A target bulk modulus among crystals of space group Cmm2

Target: a bulk modulus of 60 GPa, within 2 GPa, among 9 crystals of space group Cmm2. Each candidate is calculated in turn using GFN1-xTB in tblite.

For each candidate, the volume per atom from earlier calculations is as follows.

```
candidate	volume per atom (Å³)
Si5Sn2Pb	25.64
Si5GeSn2	23.62
Si3Ge2SnC2	16.30
Si21Ge2Sn	23.63
Al2In2AsP3	23.70
In4As3P	27.67
Ga2In2AsP3	24.20
Si5Sn3	24.53
Si3Ge2PbC2	17.28
```

The choice is guided by earlier results for crystals of space group Cmm2: where the volume per atom is larger, the bulk modulus is mostly lower.

A first calculation, for Si21Ge2Sn, gives 77 GPa.

Above target. Next is Si5Sn2Pb, whose volume per atom is larger, at 25.64 Å³. It returns 69 GPa.

That is too high. The next candidate has a larger volume per atom: In4As3P (27.67 Å³), which gives 56 GPa.

Search closed without a match. On the results so far and the rule guiding the search, the wanted crystal should have a volume per atom between 25.64 Å³ and 27.67 Å³, but none of the untried candidates falls within that range. The nearest result was that of In4As3P, at 56 GPa.